The target is a density of 4.8 g/cm³, within 0.2 g/cm³. There are 13 crystals of space group I4/mmm to choose from. Candidates are calculated one by one, using MACE-MPA-0 in MACE. The mean atomic mass is already available for all candidates. The table gives it.

| candidate | mean atomic mass (u) |
|---|---|
| ZrNi2Si2 | 53.0 |
| SrZn2Ge2 | 72.7 |
| LiCu2P2 | 39.2 |
| LaPd2As2 | 100.3 |
| Ru2Ge3 | 84.0 |
| Si2Sn | 58.3 |
| BaIn4 | 119.3 |
| Sr2Mg3As2O2 | 47.8 |
| Na4Br2O | 38.3 |
| RbLaBi | 144.5 |
| CoIrRu2 | 113.3 |
| GaIn3 | 103.5 |
| Ni2IrSi6 | 53.1 |

The choice is guided by earlier results. In crystals of space group I4/mmm, the mean atomic mass and the density mostly rise together. A higher mean atomic mass points to a higher density.

1. First comes LaPd2As2. Its result is 8.4 g/cm³.
2. That is too high. So the next crystal should have a lower mean atomic mass. The choice is Si2Sn, with a mean atomic mass of 58.3 u. It gives 4.9 g/cm³.

The search ends here. This crystal is the one sought.